We want to find the thickness of a film with (110) faces at which InAgSe2 (I-42d) has an electron affinity of 4.780 eV, with a tolerance of 0.020 eV. To do this, we run PBEsol calculations in VASP at several settings. The available settings are 6.4, 8.6, 10.7 and 12.9 Å. Any answer therefore has to be one of these values.

The first run, at 8.6 Å, gives 4.556 eV. We are below the target. To learn which way to go, we need a second run, and at 6.4 Å it gives 4.379 eV.

Since the result moved further from the target, we switch to the other side and run at 10.7 Å, which yields 4.686 eV. We moved in the right direction but stopped short of the target. Going on to 12.9 Å gives 4.781 eV. This result meets the target within the tolerance, so we stopped the search at this point.